## Identifying a crystal with a target density among crystals of space group I4/mmm

Which of 17 crystals of space group I4/mmm has a density of 18.94 g/cm³, within 0.40 g/cm³? We calculated the density with PET-OMAD-S in UPET, one candidate at a time. Below, each candidate is listed together with its known mean atomic mass.

| candidate | mean atomic mass (u) |
|---|---|
| LaIr2Si2 | 115.9 |
| Sn2Pb2Se3S | 115.1 |
| Na2Mg5Sn3 | 52.4 |
| Li2PdH4 | 17.8 |
| TiTa2N3 | 75.3 |
| Cd2SnSe3 | 96.7 |
| Ba3In2Cl2O5 | 66.0 |
| PdIr2 | 163.6 |
| Hf2TiO6 | 55.6 |
| Ti2In | 70.2 |
| SrAu2Si2 | 107.5 |
| SrAg2Si2 | 71.9 |
| Pb5SeS4 | 124.3 |
| Sn3Te2Se | 115.1 |
| AlAg3 | 87.6 |
| SrCu2Si2 | 54.2 |
| BaRh2P2 | 81.0 |

For crystals of space group I4/mmm, earlier results indicate that the density is mostly higher where the mean atomic mass is higher. The search made use of this relation.

The calculation for SrAu2Si2, taken first, gives 9.22 g/cm³.

With the value below the target, the search moved to PdIr2, a crystal with a higher mean atomic mass (163.6 u), which gives 19.12 g/cm³.

This agrees with the target of 18.94 g/cm³ within the tolerance, so this crystal is the one sought, identified after two runs.